## Biaxial strain in the (001) plane as a handle on the density of ZrHf2SiO8 (I-4m2)

We look for the biaxial strain in the (001) plane that gives ZrHf2SiO8 (I-4m2) a density of 6.90 g/cm³, within 0.01 g/cm³, using PET-OMat-S calculations in UPET 0.3.1. For this exercise, the available settings are limited to -1.5, -0.75, 0, +0.75 and +1.5 %.

We start at 0 % and obtain 6.83 g/cm³. So far the result is too low, and it is known that stretching a crystal usually lowers its density. The search therefore continues with -1.5 % and obtains 6.97 g/cm³. Drawing a straight line through the last two results gives an estimate of about -0.75 %. We run at -0.75 %, the nearest available setting, and get 6.90 g/cm³. That is close enough to 6.90 g/cm³ to lie within the tolerance, so the search stops after three runs.